Question: which of the 11 crystals of space group C2 has a minimum optical phonon frequency of 74.3 cm⁻¹, within 4.0 cm⁻¹? The minimum optical phonon frequency is calculated with r2SCAN in the unnamed plane-wave code, one candidate at a time. The mean nearest-neighbour distance of each candidate is known from earlier calculations:

| candidate | mean nearest-neighbour distance (Å) |
|---|---|
| Al2Ag2SeS3 | 2.35 |
| Al2Cu2SeS3 | 2.29 |
| Al2Au2SeS3 | 2.31 |
| ScGaSi2O7 | 1.70 |
| Si3GeO8 | 1.63 |
| Ge2CO6 | 1.54 |
| Al2Cu2TeS3 | 2.32 |
| Sn2CO6 | 1.63 |
| NaCuH2S2 | 1.73 |
| ZnAg2SiSe2S2 | 2.30 |
| Ga3AsP2O12 | 1.62 |

In earlier results for crystals of space group C2, the minimum optical phonon frequency is mostly lower where the mean nearest-neighbour distance is larger. This is used to select among the candidates. First, ZnAg2SiSe2S2. Result: 43.5 cm⁻¹. Below the target, so the choice moves to a smaller mean nearest-neighbour distance. NaCuH2S2 (1.73 Å) gives 83.2 cm⁻¹. Too high, so a crystal with a larger mean nearest-neighbour distance is next: Al2Cu2SeS3, with mean nearest-neighbour distance 2.29 Å. It gives 75.2 cm⁻¹. Al2Cu2SeS3 meets the target with 75.2 cm⁻¹, after three runs.